This search concerns Ga2BP3 (Pm): which share of Ga replaced by Al gives a volume per atom of 16.759 Å³, within 0.010 Å³? Each run is a SevenNet-0+D3(BJ) calculation in SevenNet. We can only run the calculations at 0, 25, 50, 75 and 100 %.

First setting: 50 %. Result: 16.930 Å³. Since the value is too high and one run cannot tell the direction, we also run at 100 %. The result is 17.049 Å³. The last step went the wrong way, so the next run is on the other side, at 25 %. It gives 16.836 Å³.

This moved in the right direction, though not far enough. The next run is further on, at 0 %, and gives 16.755 Å³. The value lies within the tolerance of the target, so no further runs are needed. For exactly 16.759 Å³, interpolation between the runs suggests a setting of about 1.2 %.